# Identification of a crystal with a prescribed elastic constant C44 among crystals of space group P3m1 that contain phosphorus

Calculations with PBE in CP2K are used to find, among 9 crystals of space group P3m1 that contain phosphorus, a crystal whose elastic constant C44 equals 23 GPa to within 2 GPa. Only one candidate is calculated at a time. Values of volume per atom from earlier calculations are given below for all candidates.

```json
[
  {"candidate": "B3SbAsP", "volume per atom (Å³)": 14.742},
  {"candidate": "GaBP2", "volume per atom (Å³)": 16.116},
  {"candidate": "AlIn2AsP2", "volume per atom (Å³)": 25.595},
  {"candidate": "Al2AsP", "volume per atom (Å³)": 22.221},
  {"candidate": "In2AsP", "volume per atom (Å³)": 28.256},
  {"candidate": "In2PN", "volume per atom (Å³)": 21.205},
  {"candidate": "InBSbP", "volume per atom (Å³)": 22.485},
  {"candidate": "GaAlP2", "volume per atom (Å³)": 20.987},
  {"candidate": "In2SbP", "volume per atom (Å³)": 31.553}
]
```

In earlier results for crystals of space group P3m1 that contain phosphorus, the volume per atom and the elastic constant C44 mostly change in opposite directions. This relation, limited to crystals of space group P3m1 that contain phosphorus, served as a guide in the search.

The calculation for GaAlP2, chosen as the first candidate, gives 40 GPa. A crystal with a larger volume per atom is required because the result lies above the target. AlIn2AsP2, with a volume per atom of 25.595 Å³, is calculated next and gives 29 GPa. Assuming a linear relation between the last two points, the target corresponds to a volume per atom of roughly 28.108 Å³. Among the candidates left, In2AsP is closest at 28.256 Å³, and it yields 23 GPa. This is within the tolerance of the target, 23 GPa, and this crystal is therefore identified as the one sought. The search ended after three runs.